In this example we want to find the pressure at which the density of AlGaInN3 (P3m1) comes to 5.710 g/cm³, within 0.010 g/cm³. We answer this with calculations using PET-OMat-S in UPET. Only 0, 1.5, 3 and 6 GPa are available as settings for the runs, and any answer must be chosen from among them.

A first run at 0 GPa gives us 5.504 g/cm³. With a value that is too low, we can use what physics tells us to pick the next setting. In this case pressure raises the density, which points toward 1.5 GPa, and that setting gives 5.557 g/cm³. The last two runs define a straight line that crosses the target at around 5.8 GPa. At 6 GPa, the closest setting to that, the result is 5.707 g/cm³. That result is close enough to the target, 5.710 g/cm³, and the search ends after three runs.